Finding the pressure at which SrZrAl2O6 (I-42m) attains a chosen lattice parameter a

This section concerns the pressure needed for the lattice parameter a of SrZrAl2O6 (I-42m) to reach 5.1430 Å, within a tolerance of 0.0050 Å. I ran PBEsol calculations in VASP at successive settings. Calculations can be carried out only at the following settings: 0, 2.5, 5 and 10 GPa.

The first run, at 0 GPa, gave 5.1923 Å. The value obtained so far was too high. Since pressure usually shortens the lattice parameters, I chose 2.5 GPa as the next setting, which gave 5.1664 Å.

A straight line through the last two runs reaches the target at about 4.8 GPa. The nearest available setting is 5 GPa, which gave 5.1419 Å. This is close enough to 5.1430 Å to fall within the tolerance, so no further runs were needed.